Which of the films that contain aluminium comes closest to the target minimum direct gap

Which of 13 films that contain aluminium has a minimum direct gap of 1.241 eV, within 0.100 eV? To answer this, we calculated the minimum direct gap of the candidates one at a time, with r2SCAN in the unnamed code.

The table below lists the mean nearest-neighbour distance of the candidates, taken from calculations carried out earlier.

| candidate | crystal structure | film | mean nearest-neighbour distance (Å) |
|---|---|---|---|
| AlAgO2(10-10) | P6_3/mmc | 10.0 Å | 1.93 |
| Al3InBAs5(11-20) | R3m | 7.9 Å | 2.34 |
| Sr3Al2O6(101) | I4/mmm | 7.4 Å | 2.02 |
| Al8SiSnC4(11-20) | – | 7 Å, Sn at the surface | 2.04 |
| AlGaAsP(010) | Cm | 17.7 Å | 2.38 |
| K2NaAlF6(110) | Fm-3m | 8.6 Å | 2.02 |
| Al3In3Sb2AsP3(10-10) | P31m | 6.3 Å | 2.48 |
| GaAlP2(11-20) | P3m1 | 3.8 Å | 2.28 |
| Al2GaAs2P(11-20) | P3m1 | 7.9 Å | 2.38 |
| AlGa2N3(100) | Imm2 | 7.9 Å | 1.86 |
| Al3SbAs2(11-20) | P3m1 | 10.3 Å | 2.47 |
| AlGaIn2P4(010) | Cm | 8.1 Å | 2.39 |
| AlGa2In2P5(010) | Cm | 7.9 Å | 2.38 |

Since earlier work on films that contain aluminium found that a larger mean nearest-neighbour distance usually accompanies a smaller minimum direct gap, the candidates were chosen with this in mind.

For K2NaAlF6(110), the first candidate, the minimum direct gap turned out to be 6.318 eV.

That was higher than wanted, so the search continued with Al3In3Sb2AsP3(10-10), which has a larger mean nearest-neighbour distance at 2.48 Å. Its result was 1.198 eV.

This brought the search to an end after two runs: Al3In3Sb2AsP3(10-10) gives 1.198 eV, as close to 1.241 eV as required.